We search 10 films with (11-20) faces that contain tellurium for one with an electron affinity of 4.366 eV to within 0.040 eV. Candidates are calculated one after another using PBEsol in VASP 6.6.1. Earlier calculations provide the band gap for every candidate. These values are collected below.

| candidate | crystal structure | film | band gap (eV) |
|---|---|---|---|
| Mg3TeSeS(11-20) | P3m1 | 10.6 Å | 2.1 |
| CdPb3Te4(11-20) | R-3m | 6.7 Å | 0.3 |
| ZnCdTe2(11-20) | – | 9 Å, Te at the surface | 1.6 |
| Hg2TeSe(11-20) | P3m1 | 6.7 Å | 1.0 |
| GePb4Te4Se(11-20) | R3m | 6.6 Å | 0.5 |
| MnCdTe2(11-20) | P3m1 | 9.0 Å | 0.4 |
| Zn2Cd2TeS3(11-20) | – | 8 Å, Te at the surface | 2.2 |
| NaBiTe2(11-20) | R3m | 7.9 Å | 1.0 |
| AlAuTe2(11-20) | R3m | 8.9 Å | 1.3 |
| Na2Li2TeSe(11-20) | R3m | 11.8 Å | 2.2 |

Earlier results for films with (11-20) faces that contain tellurium show a tendency for the electron affinity to be smaller when the band gap is larger. This is used to guide the selection. The first candidate is Mg3TeSeS(11-20), with an electron affinity of 3.451 eV. Since the result is too low, the next candidate should have a smaller band gap. We choose Hg2TeSe(11-20), with 1.0 eV, and obtain 4.280 eV. The value falls short of the target, so we turn to a smaller band gap and calculate GePb4Te4Se(11-20) (0.5 eV), which yields 4.138 eV. The calculation for GePb4Te4Se(11-20) does not follow the rule of thumb, since the result moves away from the target. Other factors besides the band gap matter, so we continue. With the result below the target, we continue with CdPb3Te4(11-20), whose band gap is smaller at 0.3 eV. It gives 4.341 eV. No further crystals need to be examined, since this one meets the target within the tolerance.